Finding the biaxial strain in its plane at which GeSnSe2S2 (single layer) reaches a target minimum direct gap

The question here is the biaxial strain in its plane at which the minimum direct gap of GeSnSe2S2 (single layer) comes to 0.50 eV, within 0.01 eV. It is answered by calculations with PBE+D3(BJ) in VASP. Calculations can be done at -1.2, 0, +1.2 and +2.4 % and at no other setting.

The search begins at 0 %, with a result of 0.38 eV. Too low as it stands, the result leaves the direction open, so a second run is made at +1.2 %, giving 0.44 eV. A straight line through the two latest results crosses the target near +2.4 %. The closest available setting is +2.4 %, and it yields 0.50 eV. This is within the tolerance, and the search ends.